We look for the share of Te replaced by S at which Cd4TeSe3 (Cm) has a mean nearest-neighbour distance of 2.619 Å, within 0.004 Å, using PBEsol in SIESTA 5.4.2. Keep in mind that runs can be done only at 0, 33.3, 66.7 and 100 %.

At 100 %, the first result is 2.595 Å. Starting from an extreme setting gave a value that is too low. That leaves settings on one side only, and the next run, with 66.7 %, gives 2.617 Å. This is within the tolerance, so the search ends here.